Using Quantum ESPRESSO 7.5 with PBEsol, we determine the share of Cu replaced by Ag at which the volume per atom of TaCu3Se4 (P-43m) comes to 25.82 Å³, allowing a tolerance of 0.30 Å³. Runs are limited to 0, 33.3, 66.7 and 100 %, and no intermediate settings are available.

The first run, at 100 %, gives 28.47 Å³. A value that is too high at the outermost setting leaves only one direction for the search. The next run therefore used 66.7 %, and the value obtained was 25.97 Å³. This agrees with the target of 25.82 Å³ within the tolerance, and the search ends after two runs.